At what biaxial strain in the (010) plane does the density of Al2Ga4SbP5 (Cm) reach 3.778 g/cm³, within 0.008 g/cm³? Calculations with MACE-MPA-0 in MACE were used to find out. Bear in mind that we can only look at -1.6, -0.8, 0, +0.8 and +1.6 %, since those are the settings for which runs can be done here.

At 0 %, the starting point, the result is 3.811 g/cm³. The value so far is too high. Since stretching a crystal usually lowers its density, the next setting to try is +1.6 %, which gives 3.734 g/cm³.

A straight line through the last two runs reaches the target at about +0.69 %. The nearest available setting is +0.8 %, which gives 3.773 g/cm³. The search is finished: the result lies within the tolerance, reached in three runs.